### Which of the crystals of three elements has the minimum direct gap we want

Our task is to find, among 13 crystals of three elements, a crystal with a minimum direct gap of 3.63 eV, within 0.20 eV. Each candidate gets its own HSE06@PBE calculation in GPAW. Before these calculations, we relax the crystal structures with a different method, PBE.

We already know the mean atomic mass of every candidate, so we list it here:

| candidate | mean atomic mass (u) |
|---|---|
| CsTlF3 (Fm-3m) | 78.86 |
| Sn2CN4 (Pm) | 43.64 |
| Cd4Te3Se (Cm) | 113.93 |
| ZrPbS3 (Pnma) | 78.92 |
| Sr4PdO6 (R-3c) | 50.26 |
| ZnCO3 (R-3c) | 25.08 |
| Ga2CdO4 (spinel) | 45.12 |
| LiNbO3 (C2/m) | 29.57 |
| KCaF3 (cubic perovskite) | 27.23 |
| KSrCl3 (P4/mbm) | 46.61 |
| HfWO5 (Pmm2) | 63.19 |
| AlTlO2 (Fd-3m) | 65.84 |
| Ca2TeSe (R-3m) | 71.68 |

We lean on a trend from earlier results. In crystals of three elements, the ones with a higher mean atomic mass mostly show a smaller minimum direct gap, and that tells us where to look. We start with ZnCO3, and its minimum direct gap comes out at 6.58 eV. Since we're above the target, we try AlTlO2, with its higher mean atomic mass of 65.84 u. It gives 3.75 eV. That matches what we want, so this crystal is our answer.